For YScN2 (C2/m), we look for the biaxial strain in the (001) plane that brings the volume per atom to 13.386 Å³, within 0.030 Å³. Each run uses PBEsol in VASP. Here the calculations cover 0, +1, +2 and +3 % and no other settings.

Our first try is at 0 %, and it comes out at 12.785 Å³. Right now we are too low. Here the physics helps: stretching a crystal usually gives it more volume. That points us to +2 %, which gives 13.173 Å³. A straight line through our last two results says about +3.1 %. We pick +3 %, the setting nearest to it, and get 13.371 Å³. We now hit 13.386 Å³ within the tolerance, which finishes the search after three runs.